## FeCo (WC type): matching a target density of states near the Fermi level by varying the biaxial strain in the (0001) plane

The task was to set the biaxial strain in the (0001) plane so that FeCo (WC type) had a density of states near the Fermi level of 0.92 states/eV per atom, within 0.01 states/eV per atom. Calculations with r2SCAN in VASP answered it. The available settings were -1.5, -1, -0.5 and 0 %. No others could be used.

The first run was at 0 %. It gave 1.02 states/eV per atom. The first run had used the setting at one end of the range. Its result was too high. Only settings on one side were left. The next was -0.5 %. It gave 0.99 states/eV per atom. A linear estimate put the target at about -1.67 %. The next run used -1.5 %, the nearest setting. Result: 0.93 states/eV per atom. This lay within the tolerance of the target, so we stopped.